## Adjustment of strain along [0001] under uniaxial stress toward a set mean nearest-neighbour distance for Fe7Ni (P-6m2)

This search sought the strain along [0001] under uniaxial stress giving Fe7Ni (P-6m2) a mean nearest-neighbour distance of 2.341 Å, within 0.002 Å. All runs used PBEsol with VASP 6.6.1. Runs were possible only at -3, -2, -1 and 0 %.

A first calculation at 0 % returned 2.380 Å.

The last value came out too high. As stretching a crystal usually moves its atoms apart, the appropriate side was clear, and -2 % produced 2.354 Å.

A straight line through the two latest runs gave about -3.0 % for the target, so the next run was at -3 %, the closest available. It gave 2.340 Å.

This was close enough to 2.341 Å to end the search. In total it took three runs.